Target: a volume per atom of 14.228 Å³ for Os4Si3Ge (R3), within 0.050 Å³. The biaxial strain in the (11-20) plane is varied, and each run is calculated with PBEsol in VASP. Only the settings -3, -1.5, 0, +1.5 and +3 % are accessible to the calculations.

At +1.5 %, the first run yields 13.959 Å³. As the value is too low and stretching a crystal usually gives it more volume, the next run uses +3 %. The result is 14.232 Å³. This satisfies the target within tolerance, and the search ends. An interpolation between runs gives about +2.98 % for exactly 14.228 Å³.